### Finding the biaxial strain in the (010) plane that gives In3Cu2Au2Sn (Pmm2) a chosen in-plane stress

This section finds the biaxial strain in the (010) plane at which In3Cu2Au2Sn (Pmm2) has an in-plane stress of -1.72 GPa, within 0.10 GPa. The runs use r2SCAN in VASP. The calculations cover only the settings -2, -1, +1 and +2 %.

The first setting is -1 %. It gives -0.66 GPa.

So far the value is too high. It is known that more stretching needs more tensile stress. The search therefore moves to -2 %, which gives -1.72 GPa.

The result is close enough to the target. The search took two runs.